Finding a crystal with a target density of states near the Fermi level among films that contain titanium

We have 11 films that contain titanium and want one with a density of states near the Fermi level of 0.50 states/eV per atom, give or take 0.02 states/eV per atom. Each candidate gets its own PBE calculation in CP2K.

The table below shows the mean nearest-neighbour distance of every candidate, taken from earlier calculations.

```
candidate      crystal structure                     film  mean nearest-neighbour distance (Å)
TiMoN2(11-20)              P-3m1                    9.9 Å                                 2.09
HfTiN(010)                  Cmmm                   11.2 Å                                 2.13
Ti2Al3Ge(001)                  –  12 Å, Ge at the surface                                 2.73
Ti2NbCN2(001)               Immm                   13.7 Å                                 2.11
TiAlCo2(110)                   –   8 Å, Ti at the surface                                 2.44
TiNbSi2(100)                Immm                    7.2 Å                                 2.57
TiPtSi2(010)              Pmn2_1                   11.3 Å                                 2.52
ZrTiV2S4(010)                  –  12 Å, Zr at the surface                                 2.37
TiCu(001)                 P4/nmm                   11.9 Å                                 2.60
TiC(001)               rock salt                    8.6 Å                                 2.12
TiIrO4(010)               P2_1/c                    9.7 Å                                 1.91
```

Among films that contain titanium, a larger mean nearest-neighbour distance mostly goes with a higher density of states near the Fermi level, according to earlier results. The search uses this to pick its next candidate.

ZrTiV2S4(010) goes first, with a density of states near the Fermi level of 0.71 states/eV per atom.

To bring the value down, we try HfTiN(010), with a mean nearest-neighbour distance of 2.13 Å, which is smaller. It returns 0.84 states/eV per atom.

The result for HfTiN(010) moves away from the target, against the rule of thumb, so the mean nearest-neighbour distance is not all that counts. The search continues. To bring the value down, we try TiIrO4(010), with a mean nearest-neighbour distance of 1.91 Å, which is smaller. It returns 0.37 states/eV per atom.

Since the value lies below the target, we choose TiMoN2(11-20) for its larger mean nearest-neighbour distance, 2.09 Å. Its result is 0.49 states/eV per atom.

That matches the target of 0.50 states/eV per atom, and the search ends after four runs.